The goal is to find which of 9 crystals of three elements has a minimum direct gap of 1.35 eV, within 0.10 eV. The minimum direct gap is calculated with revTPSS in VASP 6.6.1, one candidate at a time. The atomic positions and cells were relaxed with r2SCAN beforehand.

For all candidates, the mean atomic mass is already available. The following table lists it.

| candidate | structure | mean atomic mass (u) |
|---|---|---|
| BaCd2As2 | P-3m1 | 102 |
| InTlSe2 | I4/mcm | 119 |
| Ge5Te4Se | I4/mmm | 95 |
| Sr3ZnO4 | Cmmm | 49 |
| WSnO5 | Pmn2_1 | 55 |
| NaNO2 | Imm2 | 17 |
| BaMg2As2 | I4/mmm | 67 |
| Cd2SeS | Pmn2_1 | 84 |
| Ca3ZnO4 | Cmmm | 31 |

The choice of candidate follows earlier results. For crystals of three elements, the minimum direct gap mostly falls as the mean atomic mass rises.

The first crystal to be calculated is BaCd2As2. It gives 0.33 eV. The result falls short of the target. The next crystal needs a lower mean atomic mass. BaMg2As2 fits this with 67 u. Its result is 1.16 eV. Following a linear estimate, the target should lie at a mean atomic mass of about 59 u. No remaining crystal is closer to this than WSnO5, at 55 u. Its result is 1.29 eV. The target of 1.35 eV is met within the tolerance. The search over crystals took three runs.